Worked exercise: using LDA in SIESTA 5.4.2, determine the pressure for which the lattice parameter c of MoC (P6_3/mmc) equals 11.175 Å to within 0.004 Å. We are restricted to the settings 0, 4, 8 and 12 GPa, since runs are possible at these and at no others.

Starting at 0 GPa, the result is 11.263 Å. It is known that pressure usually shortens the lattice parameters. With the present result too high, that points us towards 8 GPa, and the calculation there gives 11.204 Å. Drawing a straight line through the two most recent results, we expect the target near 11.9 GPa. We therefore run at 12 GPa, the closest setting to hand, and obtain 11.178 Å. That result is close enough to the target of 11.175 Å, and the search ends after three runs.